### Search of crystals of space group P4/mbm for a given density

Goal: among 13 crystals of space group P4/mbm, find one with a density of 9.7 g/cm³, within 0.3 g/cm³. Density is calculated one candidate at a time with LDA in VASP. Mean atomic mass, already available, per candidate:

```
candidate  mean atomic mass (u)
SrSnO3                       51
Zr3Si2                       66
LaB4                         36
Hf3Si2                      118
Ta3Be2                      112
Ca2Au2Pb                    136
WSe3                        105
YB4                          26
Sr2HfRuO6                    55
SrNbO3                       46
NaTaO3                       50
Ta3Cd2                      154
La3Si2                       95
```

Guide for the selection: in earlier results for crystals of space group P4/mbm, mean atomic masses and densities mostly rise together.

1. NaTaO3 is run first and gives 7.2 g/cm³.
2. The result is below target, so La3Si2, with a higher mean atomic mass of 95 u, is next. It gives 6.0 g/cm³.
3. La3Si2 moves away from the target despite its mean atomic mass. The rule of thumb is only rough. Result too low. Next candidate Ca2Au2Pb, mean atomic mass 136 u, higher than before. Result 9.7 g/cm³.

This crystal is the one the search was looking for.